The search covers 12 films that contain zinc and seeks a surface energy of 1.123 J/m², within 0.090 J/m². The surface energy of each candidate is calculated separately with r2SCAN+rVV10 in the unnamed code.

Earlier calculations provide the mean nearest-neighbour distance for all candidates. These values are collected below.

```
candidate        crystal structure    film  mean nearest-neighbour distance (Å)
HgZnTe2(110)                 I-42d  11.1 Å                               2.6500
MgZnTe2(110)                 I-42d  11.1 Å                               2.6423
ZnMoN2(11-20)             P6_3/mmc   4.3 Å                               1.8860
ZnMoO4(001)                   P2/c   7.3 Å                               1.8186
Mg2ZnHgO4(010)                Amm2  12.0 Å                               1.9628
MgZn2CdO4(010)                Amm2  12.0 Å                               1.9377
ZnTe(11-20)                 P6_422  11.4 Å                               2.6121
ZnGeO3(001)                   Pnma  10.0 Å                               1.8953
LaZnPO(100)                 P4/nmm  10.0 Å                               2.3437
MgZn3O4(11-20)                P3m1   6.6 Å                               1.8989
ZnInAsTe(11-20)                R3m   4.3 Å                               2.4890
InGaZnO4(11-20)                R3m   5.0 Å                               1.9288
```

Within films that contain zinc, earlier results link a larger mean nearest-neighbour distance to a smaller value of surface energy in most cases. The candidates are chosen accordingly. Starting with ZnInAsTe(11-20), the surface energy is found to be 0.479 J/m². The result lies below the target. The search therefore moves to LaZnPO(100), whose mean nearest-neighbour distance is smaller at 2.3437 Å, and obtains 1.185 J/m². This crystal matches the target 1.123 J/m², so the search stops here after two runs.